This memo tracks a search on Ag (P6_3/mmc). The pressure is varied until the lattice parameter c is 9.3393 Å within 0.0080 Å. All runs use PBEsol in the unnamed plane-wave code. Results can be obtained only for 0, 2.5, 5 and 7.5 GPa.

We begin at 7.5 GPa and get 9.1870 Å. It is known that pressure usually shortens the lattice parameters. The value is too low, so 2.5 GPa is the next setting. It gives 9.2814 Å. A straight line through the last two runs reaches the target at about -0.6 GPa. The nearest available setting is 0 GPa. It gives 9.3386 Å. The target was 9.3393 Å. This result is within the tolerance, so the search stops.

All runs are listed below in the order they were made.

| pressure (GPa) | c (Å) |
|---|---|
| 7.5 | 9.1870 |
| 2.5 | 9.2814 |
| 0 | 9.3386 |